For Mg2Zn3CdSe6 (P3m1), the band gap depends on the biaxial strain in the (11-20) plane. Runs with WC in SIESTA are used to find where it equals 1.166 eV, within 0.002 eV. The available runs are limited to -1, -0.5, 0, +0.5 and +1 %.

Starting at -1 %, we obtain 1.171 eV.
The opening run sat at one end of the range of settings. Its value is too high. This leaves only the settings on one side. The search continues with -0.5 %, which yields 1.169 eV.
The last step went the right way but not far enough. The next run, further on at +0.5 %, gives 1.114 eV.
The target lies between the results at -0.5 % and +0.5 %. The next run is therefore at 0 %, between the two, and gives 1.165 eV.
The tolerance is satisfied. The search therefore ends.